Among 9 crystals of three elements, the search looks for one whose mean nearest-neighbour distance comes to 2.53 Å, give or take 0.02 Å, calculating candidates one by one with PBEsol in VASP 6.6.1. For every candidate, the mean atomic mass is known in advance and given in the following table.

| candidate | structure | mean atomic mass (u) |
|---|---|---|
| SiGe4Sn5 | Cm | 91.2 |
| Li4AgF5 | I4/mmm | 23.1 |
| VCoSn | half-Heusler | 76.2 |
| CsAuO2 | Cmcm | 90.5 |
| Ta5V3N8 | Amm2 | 73.1 |
| LiMn4O8 | R-3m | 27.3 |
| RbClO4 | P4_2/nmc | 30.8 |
| TaV7N8 | Fmm2 | 40.6 |
| AgSbTe2 | P4/mmm | 121.2 |

Past results for crystals of three elements suggest that a higher mean atomic mass mostly comes with a larger mean nearest-neighbour distance. The search leans on that tendency when picking candidates.

1. The calculation begins with CsAuO2 and returns 2.24 Å.
2. The result falls short, which calls for a crystal with a higher mean atomic mass. The choice falls on AgSbTe2, at 121.2 u, and the calculation gives 2.98 Å.
3. Following a straight line through the last two points leads to a mean atomic mass of about 102.5 u. The best match left is SiGe4Sn5, with 91.2 u, and the calculation returns 2.54 Å.

This is within the tolerance of the target value, so this crystal is the answer.